Target: a density of states near the Fermi level of 0.087 states/eV per atom, within 0.007 states/eV per atom. Candidates: 8 crystals that contain silicon. Method: GFN1-xTB in tblite, one crystal per run. Before these calculations, all structures had been relaxed with r2SCAN. The mean atomic mass is already known for every candidate and is listed below.

```json
[
  {"candidate": "TaSi4C5 (Imm2)", "mean atomic mass (u)": 35.3},
  {"candidate": "Si6SnC3 (Cm)", "mean atomic mass (u)": 32.3},
  {"candidate": "Si4Ge4SnC (Cm)", "mean atomic mass (u)": 53.4},
  {"candidate": "Si7Ge (R3)", "mean atomic mass (u)": 33.7},
  {"candidate": "Si3Ge4Sn (Cm)", "mean atomic mass (u)": 61.7},
  {"candidate": "Si7C (R3)", "mean atomic mass (u)": 26.1},
  {"candidate": "Si5Ge2C3 (I-4m2)", "mean atomic mass (u)": 32.2},
  {"candidate": "Si5Ge4C (R3m)", "mean atomic mass (u)": 44.3}
]
```

We rely on a trend seen earlier for crystals that contain silicon: where the mean atomic mass is higher, the density of states near the Fermi level is mostly lower. This helps decide which candidate comes next.

Run 1: Si3Ge4Sn, giving 0.069 states/eV per atom. To bring the value up toward the target, we try a lower mean atomic mass. Si4Ge4SnC, at 53.4 u, gives 0.090 states/eV per atom. This crystal meets the target of 0.087 states/eV per atom within the tolerance, so it is the one we were looking for, found after two runs.